**Selecting from crystals that contain gallium by minimum direct gap**

Which of 10 crystals that contain gallium has a minimum direct gap of 3.695 eV, within 0.100 eV? The minimum direct gap is calculated for one candidate at a time with PBEsol+U in VASP 6.6.1. The structures used here are those obtained from an earlier relaxation with PBE.

Known values of mean atomic mass for the candidates are listed in the following table.

| candidate | mean atomic mass (u) |
|---|---|
| InGaZnO4 (R3m) | 44.8 |
| ZnAlGaO4 (R3m) | 32.3 |
| LiGaO2 (Pna2_1) | 27.2 |
| GaCuO2 (Pna2_1) | 41.3 |
| Lu2AlGaO6 (R3) | 54.3 |
| ScZnGaO4 (R3m) | 34.9 |
| AlGaIn2O6 (R3) | 42.2 |
| GaBO3 (R-3c) | 25.7 |
| Sc2AlGaO6 (R3) | 28.3 |
| GaCuSe2 (I-42d) | 72.8 |

For crystals that contain gallium, previous results indicate that the minimum direct gap is mostly smaller where the mean atomic mass is higher. The choice of candidates is guided accordingly. For the first candidate, AlGaIn2O6, the minimum direct gap comes out as 1.916 eV. The value lies below the target. Moving to a lower mean atomic mass, the next choice is GaBO3 (mean atomic mass: 25.7 u), with the result 3.737 eV. This crystal therefore meets the requirement, and the search concludes after two runs.